Goal: find the pressure at which the density of GaPO4 (P3_121) reaches 4.724 g/cm³, within 0.050 g/cm³. Calculations with LDA in Quantum ESPRESSO answer this. The settings open to us are limited to 0, 4, 8 and 16 GPa.

A first calculation at 0 GPa yields 3.737 g/cm³. Current result too low, and pressure raises the density, so the search moves to 4 GPa. Result: 4.055 g/cm³. The last two runs give a linear estimate of about 12.4 GPa. Nearest available: 16 GPa, with 4.718 g/cm³. The search ends with this run, as the result lies within the tolerance.

All runs above, in order of execution:

\begin{tabular}{lr}
\hline
pressure (GPa) & density (g/cm³) \\
\hline
0 & 3.737 \\
4 & 4.055 \\
16 & 4.718 \\
\hline
\end{tabular}